## Screening crystals of space group Cmc2_1 by longitudinal speed of sound

Which of 14 crystals of space group Cmc2_1 has a longitudinal speed of sound of 5.208 km/s, within 0.200 km/s? The longitudinal speed of sound is calculated with MACE-MPA-0 in MACE, one candidate at a time. Earlier calculations already give the mean nearest-neighbour distance of each candidate:

| candidate | mean nearest-neighbour distance (Å) |
|---|---|
| Cs2TeSe2 | 3.0534 |
| Li2PbO3 | 1.9987 |
| Mg2CdSe2S | 2.5320 |
| Sr2YInSe5 | 2.8022 |
| TaNb2N5 | 2.0131 |
| MgZnCdTeSe2 | 2.5968 |
| MgZnCd2O4 | 2.0522 |
| B3PN2 | 1.6893 |
| Ba2MgAs2 | 2.9566 |
| Ba2CaAs2 | 3.0800 |
| Al2GaN3 | 1.9116 |
| Sc2ZrO5 | 2.0611 |
| SiSn2C3 | 2.0026 |
| Ga3P2N | 2.1157 |

The choice is guided by a trend seen earlier for crystals of space group Cmc2_1: those with a larger mean nearest-neighbour distance tend to have a lower longitudinal speed of sound. First up is B3PN2, which gives 10.504 km/s. The result is above the target. Moving to a larger mean nearest-neighbour distance, we try Sr2YInSe5 (2.8022 Å), which gives 3.514 km/s. By a straight line through the two latest points, the target corresponds to a mean nearest-neighbour distance of about 2.5325 Å. We pick Mg2CdSe2S, at 2.5320 Å, and get 4.340 km/s. A linear estimate from the last two results points to a mean nearest-neighbour distance of about 2.2481 Å. The closest remaining candidate is Ga3P2N (2.1157 Å), which gives 5.108 km/s. This crystal fits the target, and the search ends here.